The question was at which pressure the density of HfPbSO2 (Pmm2) reaches 9.012 g/cm³, within 0.040 g/cm³. We answered it with PBE calculations in CP2K 2026.2. Calculations could be set up at 0, 4, 8 and 12 GPa and at no other settings.

At 0 GPa, the first calculation gave 8.471 g/cm³.

Because pressure raises the density and the last result was too low, the next setting followed directly: 8 GPa. Its run gave 9.013 g/cm³. It lay within the tolerance, and the search stopped there.